### Target lattice parameter c for InAlSb2 (P-4m2): scan of pressure

At which pressure does the lattice parameter c of InAlSb2 (P-4m2) reach 6.128 Å within 0.010 Å? Determined by calculations with LDA in CP2K. Runs are possible only at 0, 2, 4 and 8 GPa.

Run 1 at 0 GPa: 6.274 Å. The value so far is too high. Since pressure usually shortens the lattice parameters, the next setting is 2 GPa, which gives 6.196 Å. By a straight line through the last two runs, the target lies at about 3.7 GPa. Run at 4 GPa, the nearest available: 6.129 Å. That matches 6.128 Å within tolerance, and the search stops here, after three runs.